## Selecting from crystals of space group Pm-3n by density

Our target is a density of 15.91 g/cm³, with a tolerance of 0.30 g/cm³, somewhere among 15 crystals of space group Pm-3n. We calculate the candidates one by one with PBEsol in the unnamed code.

The table below lists the mean atomic mass of each candidate, which is already known.

| candidate | mean atomic mass (u) |
|---|---|
| Ta3Ge | 154 |
| Ti3Pd | 63 |
| AlCu3 | 54 |
| Ta3Pd | 162 |
| MgTa3 | 142 |
| Mo | 96 |
| Nb3Au | 119 |
| TiMo3 | 84 |
| Cr3Ge | 57 |
| Nb3Os | 117 |
| Nb3Ni | 84 |
| OsMo3 | 120 |
| Ta3Pt | 184 |
| Nb3Co | 84 |
| V3Sb | 69 |

Among crystals of space group Pm-3n, a higher mean atomic mass has mostly gone with a higher density in earlier results, and the search uses this to choose the next candidate. We start with Cr3Ge, which gives 8.18 g/cm³. The target lies above this result, so the search continues with Ta3Ge, which has a higher mean atomic mass of 154 u. It yields 15.26 g/cm³. From a straight line through the last two points, the target should lie near a mean atomic mass of 163 u. Among the remaining candidates, Ta3Pd (162 u) is closest, and it yields 15.93 g/cm³. That settles it after three runs: this crystal is the one we were looking for.